Searching crystals that contain strontium for a given band gap

Here the question is which of 15 crystals that contain strontium has a band gap of 3.3 eV, within 0.1 eV. To answer it, I calculate the band gap with PBE in GPAW 26.7.0, one crystal at a time. From earlier calculations I already know the formation energy of each candidate:

| candidate | structure | formation energy (eV/atom) |
|---|---|---|
| BaSrSb | Imm2 | −0.8465 |
| SrAl4 | I4/mmm | −0.2288 |
| BaSrScTaO6 | F-43m | −3.1642 |
| Sr4SO3 | Pm-3m | −2.3664 |
| Sr2LaTaAs4 | C2/m | −0.9664 |
| Sr2TlAsI2 | P-6m2 | −1.1692 |
| SrNbCrSnO6 | F-43m | −2.2678 |
| Sr7CaZr8O24 | Pm-3m | −3.2462 |
| BaSrCuO3 | Imm2 | −1.9599 |
| BaSrTiSnO6 | Pmmm | −2.6234 |
| Sr2TiSnO6 | Amm2 | −2.6406 |
| BaSrCl2F2 | R-3m | −3.0323 |
| Sr2Zr2S3O3 | Pmmm | −2.3460 |
| SrSi2 | P4_332 | −0.3633 |
| Sr2AlIn2Pb | P3m1 | −0.3529 |

Within crystals that contain strontium, the earlier data show that a higher formation energy usually means a smaller band gap. This guides which crystal I look at next. My first calculation is for BaSrScTaO6, and it gives 3.1 eV. Too low, so the next candidate should have a lower formation energy. I pick Sr7CaZr8O24, with −3.2462 eV/atom, which gives 3.3 eV. This candidate is the one I wanted, found after two runs.